At which pressure does the lattice parameter a of Ru4SiGe (P-6m2) come to 4.2045 Å, within 0.0020 Å? This is determined from PBEsol calculations carried out in VASP 6.6.1. Runs can be performed at 0, 2, 4 and 6 GPa and at no other settings.

The initial run is made at 4 GPa and yields 4.1819 Å. The current value is too low. It is known that pressure usually shortens the lattice parameters. The search therefore moves to 2 GPa, which yields 4.1933 Å.

A straight line through the last two runs reaches the target at about 0.0 GPa. The nearest available setting, 0 GPa, gives 4.2035 Å. With this result inside the tolerance, the search ends.